## The volume per atom of SrHfMo2P6 (Pma2) as a function of biaxial strain in the (001) plane

Using UPET with PET-OMAD-S, we search for the biaxial strain in the (001) plane giving SrHfMo2P6 (Pma2) a volume per atom of 17.448 Å³, within 0.020 Å³. Runs can only be done at 0, +0.5, +1 and +1.5 %.

First, at 0 %: 17.197 Å³. Next comes +1 %, chosen because stretching a crystal usually gives it more volume and the value so far is too low. This run gives 17.437 Å³. That is close enough to the target of 17.448 Å³, and the search stops here.